Finding the pressure that gives HfN (rock salt) a chosen mean nearest-neighbour distance

The task is to find the pressure at which HfN (rock salt) has a mean nearest-neighbour distance of 2.2589 Å, to within 0.0010 Å. The calculations use CHGNet 0.3.0 in the chgnet package. Only the following settings are available for runs: 0, 2, 4, 6 and 8 GPa.

At 0 GPa, the starting point, the result is 2.2662 Å. Our current result is too high. We know that pressure usually brings the atoms closer together, and this tells us to move to 2 GPa. There the value is 2.2593 Å. This result is close enough to the target of 2.2589 Å, and we stop here after two runs.